### Identification of a crystal with a specified maximum zone-centre phonon frequency without LO shift among crystals of space group R-3 that contain oxygen

Which of 14 crystals of space group R-3 that contain oxygen has a maximum zone-centre phonon frequency without LO shift of 784 cm⁻¹, within 10 cm⁻¹? Candidates were calculated one at a time using PBE in SIESTA.

Values of mean nearest-neighbour distance for all candidates, taken from previous calculations, were as follows.

```
candidate	mean nearest-neighbour distance (Å)
Li2NbSbO6	1.9974
CaSc2SnO6	2.0884
SnPbBi2O6	2.2274
TaCd2BiO6	2.0941
LiNbO3	1.9545
HfWH2O6	1.5750
Sc2SnPbO6	2.1135
Na2MoSnO6	2.0359
Ir3RuO8	2.0071
Li2TaSbO6	1.9830
Na2TaNbO6	2.0869
Ba2TaSbO6	2.1944
LiBiO3	2.1544
Li2TaAsO6	1.9101
```

For crystals of space group R-3 that contain oxygen, earlier results indicated that the maximum zone-centre phonon frequency without LO shift was mostly lower where the mean nearest-neighbour distance was larger. The search made use of this. A first calculation for Li2TaSbO6 returned 801 cm⁻¹. The value was above the target. Li2NbSbO6 followed, with a larger mean nearest-neighbour distance of 1.9974 Å, and yielded 778 cm⁻¹. The requirement was met, and no further crystals were examined.